Selecting crystals that contain sulfur by their degree of spin polarisation near the Fermi level

We looked for a degree of spin polarisation near the Fermi level of 81.66 %, within 3.00 %, among 11 crystals that contain sulfur. One candidate at a time was calculated with PBEsol in GPAW 26.7.0. Earlier calculations provide the volume per atom for every candidate. These values are given in the following table.

```json
[
  {"candidate": "RhMoS2O2 (Cmmm)", "volume per atom (Å³)": 14.0},
  {"candidate": "InCo3BiS2 (R-3m)", "volume per atom (Å³)": 15.6},
  {"candidate": "Co3GeSnS2 (R-3m)", "volume per atom (Å³)": 14.0},
  {"candidate": "NbV2MoS6 (R3)", "volume per atom (Å³)": 16.1},
  {"candidate": "V3S4 (C2/m)", "volume per atom (Å³)": 14.8},
  {"candidate": "BaVS3 (P6_3/mmc)", "volume per atom (Å³)": 21.1},
  {"candidate": "Mn4Se3S (P-43m)", "volume per atom (Å³)": 23.5},
  {"candidate": "MnNiSeS (Pmc2_1)", "volume per atom (Å³)": 17.0},
  {"candidate": "Mn2TeS (P3m1)", "volume per atom (Å³)": 25.1},
  {"candidate": "Ba2VSiS6 (P-3m1)", "volume per atom (Å³)": 21.3},
  {"candidate": "ScFeS3 (cubic perovskite)", "volume per atom (Å³)": 17.3}
]
```

Among crystals that contain sulfur, a larger volume per atom mostly goes with a higher degree of spin polarisation near the Fermi level, according to earlier results. We use this to guide the search.

1. The first calculation, for Co3GeSnS2, gave 10.37 %.
2. Since the value was below the target, we chose a crystal with a larger volume per atom. The choice was Ba2VSiS6, at 21.3 Å³, which gave 97.26 %.
3. A linear estimate based on the last two results points to a volume per atom of about 20.0 Å³. The next candidate was therefore BaVS3, at 21.1 Å³, which gave 81.44 %.

It is therefore the crystal that was looked for. The search required three runs.